Adjusting the biaxial strain in its plane to obtain a chosen density of states near the Fermi level for TaTe2 (single layer)

Using VASP with LDA, runs at several settings were made to find the biaxial strain in its plane at which the density of states near the Fermi level of TaTe2 (single layer) is 1.001 states/eV per atom, within 0.020 states/eV per atom. Only the settings 0, +1.5, +3 and +4.5 % were available for the runs.

I started with a run at 0 %, which gives 1.037 states/eV per atom. Run one used an end setting and came out too high. That leaves settings on one side only. Next is +3 %, which gives 0.934 states/eV per atom. A straight line through the last two runs reaches the target at about +1.0 %, so the next run was made at the nearest available setting, +1.5 %, which gives 0.957 states/eV per atom. Neither 0 % nor +1.5 % meets the tolerance, although the target of 1.001 states/eV per atom lies between their results and the two settings are neighbours. The closest result is 1.037 states/eV per atom, from 0 %. Drawing a straight line between both results gives about +0.7 % for the target.

The table below lists all of the runs described above, in the order in which they were carried out.

```
strain (%)  DOS within 0.2 eV of the Fermi level (states/eV per atom)
0                                                               1.037
3                                                               0.934
1.5                                                             0.957
```